Finding the biaxial strain in the (0001) plane at which Si3Ge3N8 (R3) reaches a target volume per atom

This section determines which biaxial strain in the (0001) plane brings the volume per atom of Si3Ge3N8 (R3) to 10.038 Å³ within 0.020 Å³, using PET-MAD-S 1.6+D3(BJ) in UPET. Calculations are available only at -1.5, -0.75, 0, +0.75 and +1.5 %.

The first run, at +0.75 %, gives 10.394 Å³.
So far the value is too high. It is known that stretching a crystal usually gives it more volume. The next run accordingly used 0 % and obtained 10.275 Å³.
A straight line through the previous two results crosses the target at about -1.49 %. Taking the nearest available setting, -1.5 %, yields 10.042 Å³.
This meets the target 10.038 Å³ within the tolerance, and no further run is needed.